## Finding the biaxial strain in the (001) plane that gives SiSn3O8 (C2/m) a target minimum direct gap

We ask at which biaxial strain in the (001) plane the minimum direct gap of SiSn3O8 (C2/m) reaches 2.050 eV, within 0.010 eV, and answer with r2SCAN calculations in VASP. Runs are available at -1, -0.5, 0, +0.5 and +1 % and at no other setting.

The search begins at 0 %, which gives 2.114 eV.

The value lies above the target. With only one run, the direction is unclear, so a second run at -1 % follows and gives 2.258 eV.

The last two runs define a straight line that hits the target at about +0.44 %. We calculate at the nearest available setting, +0.5 %, which gives 2.045 eV.

This is within the tolerance, so the search ends.